Finding the strain along [0001] under uniaxial stress that gives Mn6GaSn (P-6m2) a target density

For Mn6GaSn (P-6m2), the strain along [0001] under uniaxial stress is varied until the density reaches 8.618 g/cm³ within 0.008 g/cm³. All runs use PBEsol in the unnamed code. The workflow accepts -1.6, -0.8, 0, +0.8 and +1.6 % as settings and no others.

Starting at 0 %, the run returns 8.704 g/cm³. The result is too high, and because stretching a crystal usually lowers its density, the search moves to +1.6 %. This run gives 8.620 g/cm³. With this result inside the tolerance, the workflow finishes after two runs.